Among 13 crystals with the zinc-blende structure, we look for a maximum zone-centre phonon frequency without LO shift of 318 cm⁻¹, within 30 cm⁻¹. Calculations with HSE06 in the unnamed code test the candidates one after another. The mean nearest-neighbour distance of every candidate is known from earlier calculations. Here they are.

```
candidate  mean nearest-neighbour distance (Å)
CdTe                                     2.842
AlSb                                     2.671
ZnN                                      1.972
MnTe                                     2.780
CoN                                      1.817
MgTe                                     2.799
NiN                                      1.847
InP                                      2.555
HgTe                                     2.842
BP                                       1.959
ZnTe                                     2.661
MnN                                      1.827
BN                                       1.557
```

Among crystals with the zinc-blende structure, a larger mean nearest-neighbour distance mostly goes with a lower maximum zone-centre phonon frequency without LO shift. Earlier results show this. We use it to pick the next candidate.

Candidate one is BN. Its calculated maximum zone-centre phonon frequency without LO shift is 1082 cm⁻¹. The value is above the target. Next is MgTe, with a larger mean nearest-neighbour distance of 2.799 Å. It gives 238 cm⁻¹. Draw a straight line through the last two results. It reaches the target near a mean nearest-neighbour distance of 2.681 Å. The closest remaining candidate is AlSb (2.671 Å), which gives 319 cm⁻¹. This is within the tolerance. It is the crystal we were looking for.